I had 11 crystals that contain gallium and wanted one with a band gap of 1.72 eV, give or take 0.10 eV. Using r2SCAN in VASP 6.6.1, I calculated the band gap for one candidate after another. The atomic positions and cells had been relaxed with PBEsol before I ran these calculations.

The table gives the mean atomic mass of each candidate, which I knew beforehand:

| candidate | mean atomic mass (u) |
|---|---|
| LaGa2Rh3 (P6/mmm) | 98 |
| Al4GaBi3O12 (R3) | 50 |
| BaGa2As2 (P2_1/c) | 85 |
| Y2GaInO6 (P-6m2) | 46 |
| ScHfGaAu (F-43m) | 123 |
| TaMnGa2 (Cmmm) | 94 |
| Zr2GaFe3 (P6_3/mmc) | 70 |
| GaAl3As4 (Cm) | 56 |
| AlGaSbP (Pm) | 62 |
| Ga2O3 (Ia-3) | 37 |
| AgGaS2 (I-42d) | 60 |

To pick the next candidate, I leaned on a pattern seen in earlier results for crystals that contain gallium: where the mean atomic mass is higher, the band gap is mostly smaller. First up is AlGaSbP, with a band gap of 0.66 eV. The value is too low, so the next candidate has a lower mean atomic mass: Ga2O3, at 37 u, giving 3.14 eV. By a straight line through the last two points, the target should lie at a mean atomic mass near 51 u. I chose Al4GaBi3O12 (50 u) and got 3.04 eV. Since the value is too high, I chose AgGaS2, with a mean atomic mass of 60 u, which is higher. The result is 1.50 eV. Drawing a straight line through the last two results, I expect the target near a mean atomic mass of 59 u. The closest candidate left is GaAl3As4, at 56 u, which gives 1.78 eV. This is the crystal I was looking for, and the search ends after five runs.